The question was at which strain along [1-100] under uniaxial stress the band gap of ZnSnO3 (R3c) would reach 2.96 eV, within 0.01 eV, and we answered it with GLLB-SC calculations in GPAW. The structures we used had already been relaxed with r2SCAN, a different method from the one used here. Only the settings 0, +1.5, +3 and +4.5 % are admissible for the calculations.

The first run, at 0 %, gave 3.22 eV. That first run, at the outermost setting, gave a value that was too high. Nothing lay past it, so we went the other way to +3 %, and the result was 3.05 eV. We drew a straight line through the last two points, which hit the target near +4.6 %. We ran at +4.5 %, the closest setting we had, and got 2.96 eV. That fell inside the tolerance, and we were done after three runs.